Locating the biaxial strain in the (001) plane at which YPt3 (Cu3Au type) attains a prescribed minimum optical phonon frequency

This section follows a search for the biaxial strain in the (001) plane that gives YPt3 (Cu3Au type) a minimum optical phonon frequency of 118.5 cm⁻¹, within 0.1 cm⁻¹, the minimum optical phonon frequency being calculated with r2SCAN in the unnamed plane-wave code. The search is confined to the settings -1, 0, +1 and +2 %, since these are the only ones at which a run can be made.

We begin at +2 %, where the calculation gives 101.6 cm⁻¹. The search began at an end of the available settings, where the result proved too low. With every remaining option on the opposite side, the natural next step was 0 %, and it produced 118.3 cm⁻¹. This is closer, though not yet close enough, so we continue in the same direction to -1 %, where the result is 118.5 cm⁻¹. The value is within the tolerance, so the search stops at this point.